### Finding a crystal with a given band gap among crystals of two elements

This search covers 9 crystals of two elements. The target band gap is 0.98 eV, with a tolerance of 0.10 eV. One candidate at a time is calculated with LDA, using PySCF. The structures used here were not relaxed with the same method. Their relaxation had been done with rVV10. The table below lists the mean atomic mass of each candidate. These values are already known.

```json
[
  {"candidate": "CrTe2", "structure": "P-3m1", "mean atomic mass (u)": 102.4},
  {"candidate": "MoCl3", "structure": "C2/m", "mean atomic mass (u)": 50.6},
  {"candidate": "AlN", "structure": "P-6m2", "mean atomic mass (u)": 20.5},
  {"candidate": "Sb2Se3", "structure": "Pnma", "mean atomic mass (u)": 96.1},
  {"candidate": "GeS", "structure": "Pnma", "mean atomic mass (u)": 52.3},
  {"candidate": "WTe2", "structure": "R3m", "mean atomic mass (u)": 146.3},
  {"candidate": "SnS", "structure": "Pnma", "mean atomic mass (u)": 75.4},
  {"candidate": "BN", "structure": "P-6m2", "mean atomic mass (u)": 12.4},
  {"candidate": "MgCl2", "structure": "CdI2 type", "mean atomic mass (u)": 31.7}
]
```

Earlier results for crystals of two elements show a pattern. Those with a higher mean atomic mass mostly have a smaller band gap. This guides our choice among them. The search begins with Sb2Se3, which gives 0.70 eV. The result is too low. The search moves to a lower mean atomic mass. The next candidate is SnS, at 75.4 u. It yields 0.86 eV. A linear estimate suggests a mean atomic mass of about 59.9 u. No remaining candidate is closer to this than GeS, at 52.3 u. The calculation gives 1.21 eV. The guiding rule and the results so far point to a mean atomic mass between 52.3 u and 75.4 u. Among the untried candidates, none falls in this interval. The search therefore ends here. Of all the results, SnS's value of 0.86 eV came closest.